# Pressure required for a chosen density in AlP (zinc blende)

The aim is to find the pressure at which AlP (zinc blende) has a density of 2.35 g/cm³ to within 0.01 g/cm³, using PET-MAD-S 1.6 in UPET 0.3.1. We can carry out calculations at 0, 1.5, 3 and 6 GPa, and at no other settings.

The run at 1.5 GPa comes out at 2.39 g/cm³. At this stage the value is too high. Given that pressure raises the density, the next setting is 0 GPa, at 2.34 g/cm³. Close enough to 2.35 g/cm³, so the search is complete. Between the runs, an exact 2.35 g/cm³ corresponds to roughly 0.30 GPa.